**Selection from crystals of space group R-3c for a given maximum zone-centre phonon frequency without LO shift**

8 crystals of space group R-3c are candidates. Target maximum zone-centre phonon frequency without LO shift: 1029.16 cm⁻¹, within 20.00 cm⁻¹. Each is calculated in turn with CHGNet 0.3.0 in the chgnet package.

The volume per atom of each candidate is known from earlier calculations.

| candidate | volume per atom (Å³) |
|---|---|
| Ga2S3 | 19.182 |
| AlBO3 | 8.092 |
| Sr3CoIrO6 | 13.902 |
| FeBO3 | 9.303 |
| CoCO3 | 9.710 |
| ScBO3 | 10.297 |
| GaBO3 | 8.916 |
| Sr3FeIrO6 | 13.993 |

For crystals of space group R-3c, earlier results link a larger volume per atom mostly to a lower maximum zone-centre phonon frequency without LO shift, which guides the next choice.

1. The first candidate, AlBO3, gives 1113.42 cm⁻¹.
2. The result is too high, so FeBO3 follows, its volume per atom larger at 9.303 Å³. Result 1041.93 cm⁻¹.

This is the crystal sought, found after two runs.